In this part we want to find the pressure at which the lattice parameter c of HfSnSe4 (P-3m1) reaches 11.3628 Å, within 0.0400 Å. To answer this we ran calculations with PBE+D3(BJ) in GPAW. Only the settings 0, 1.5, 3 and 6 GPa were possible for the runs.

At 0 GPa, the result is 12.1694 Å. Our current value is too high. From physics we expect that pressure usually shortens the lattice parameters. Following that, we chose 3 GPa, and it gave 11.6372 Å. A straight line through the last two runs reaches the target at about 4.5 GPa. The nearest setting we can use is 6 GPa, and it gives 11.3517 Å. We stopped here, since this result is within the tolerance. In total the search took three runs.